Which of these 9 crystals that contain rhenium reaches a density of 4.5 g/cm³ within 0.5 g/cm³? Running them in turn with PBE in GPAW.

Mean atomic mass for all candidates, known beforehand:

| candidate | structure | mean atomic mass (u) |
|---|---|---|
| NbRe2 | I4/mmm | 155.1 |
| CoCuRePb | F-43m | 129.0 |
| ReC2 | P6_3/mmc | 70.1 |
| CsReSe4 | I4_1/amd | 105.8 |
| CsReO4 | I4_1/amd | 63.9 |
| CsReS4 | I4_1/amd | 74.6 |
| Ru3Re | P6_3/mmc | 122.4 |
| ReW3 | P4_2/mmc | 184.4 |
| ReMo | P3m1 | 141.1 |

For crystals that contain rhenium, a higher mean atomic mass mostly goes with a higher density. That is from earlier results. We use it to pick the next candidate.

1. First calculation, CoCuRePb: 14.0 g/cm³.
2. Too high. Next comes CsReO4, whose mean atomic mass is lower at 63.9 u. Its result is 4.6 g/cm³.

This is the crystal we were looking for. The search ends.